# Searching crystals that contain bismuth for a chosen maximum zone-centre phonon frequency without LO shift

The search covers 9 crystals that contain bismuth, looking for one with a maximum zone-centre phonon frequency without LO shift of 585.57 cm⁻¹, within 20.00 cm⁻¹. Each candidate is calculated separately with MACE-MPA-0 in MACE. The mean atomic masses of all candidates are known from the start:

| candidate | mean atomic mass (u) |
|---|---|
| GaBiO3 (R-3c) | 65 |
| ZnSnBi2O6 (R3) | 70 |
| Li2ScBiS4 (C2/m) | 50 |
| NaHfTiBiO6 (F-43m) | 55 |
| Al2BiSb (R3m) | 96 |
| AlBi3O6 (R3) | 75 |
| Ca2NbBiO6 (P4/mmm) | 48 |
| SmCuBiO4 (I4mm) | 70 |
| NaSn2BiO6 (P4mm) | 57 |

Among crystals that contain bismuth, a higher mean atomic mass has mostly gone with a lower maximum zone-centre phonon frequency without LO shift in earlier results, and the search uses this to pick candidates. The first candidate is NaSn2BiO6, with a maximum zone-centre phonon frequency without LO shift of 686.10 cm⁻¹. The result lies above the target. We move to a crystal with a higher mean atomic mass, GaBiO3 (65 u), and get 630.56 cm⁻¹. Since the result is too high, the search turns to ZnSnBi2O6, whose mean atomic mass is higher at 70 u. Its result is 565.57 cm⁻¹. That matches the target of 585.57 cm⁻¹ within the tolerance, so the search ends with this crystal.